Which of 8 crystals of space group C2 has a band gap of 2.524 eV, within 0.100 eV? Each candidate is calculated in turn. The calculations use PBE in SIESTA 5.4.2.

The volume per atom of every candidate is known from earlier calculations. It is listed below.

```
candidate,volume per atom (Å³)
AlBN2,9.13
CdAu10Sn,18.82
TaNb3P4,16.03
LaYTaNbO8,13.39
Zn2SnO3,14.63
Ti2SiGe3,15.81
Al2GaIn2Sb5,32.84
Al4N3F3,10.07
```

Among crystals of space group C2, a larger volume per atom mostly goes with a smaller band gap. Earlier results show this. The choice of candidate follows from it.

1. The opening candidate is Ti2SiGe3, with a result of 0.000 eV.
2. The value falls short. A smaller volume per atom should help. AlBN2 has 9.13 Å³ and gives 2.590 eV.

It matches the target of 2.524 eV. The search stops after two runs.